## Tuning the volume per atom of HfZnP2 (R3m) by pressure

This entry seeks the pressure at which HfZnP2 (R3m) has a volume per atom of 21.9 Å³. A deviation of 0.1 Å³ is accepted. The runs use PET-MAD-S 1.6 in UPET 0.3.1. Runs are available only at the following settings: 0, 1, 2 and 4 GPa.

The first run, at 0 GPa, gives 22.5 Å³. The result up to now is too high. The relevant fact is that pressure lowers the volume per atom. This points toward 2 GPa. At 2 GPa the value is 21.9 Å³. This lies within the tolerance, and the search ends.